Selecting one of the films that contain indium by its ionisation energy

Among 8 films that contain indium, I looked for one with an ionisation energy of 6.60 eV within 0.06 eV, calculating the ionisation energy with PBEsol in Quantum ESPRESSO for one candidate at a time. The band gap of every candidate is known from earlier calculations and is given in the following table.

```
candidate          crystal structure    film  band gap (eV)
Ga3In2As5(11-20)                 R3m   8.2 Å           1.00
InN(10-10)                  wurtzite   6.1 Å           0.60
ScInO3(11-20)                    R3c  10.8 Å           2.11
In2PN(11-20)                     R3m   7.6 Å           0.60
AlInO3(11-20)                    R3m   9.7 Å           1.38
AlGaIn3As5(11-20)                R3m   4.2 Å           1.57
GaIn2P3(11-20)                  P3m1  10.1 Å           1.00
NbInO4(001)                     P2/c   7.7 Å           2.64
```

Earlier results for films that contain indium show that those with a larger band gap mostly have a higher ionisation energy. I used this trend to guide the choice of candidates.

The first candidate was AlInO3(11-20), for which I obtained an ionisation energy of 5.74 eV. That is too low. Moving to a larger band gap, I calculated ScInO3(11-20), whose band gap is 2.11 eV, and found 6.63 eV. With this result inside the tolerance, I identified this crystal as the one sought.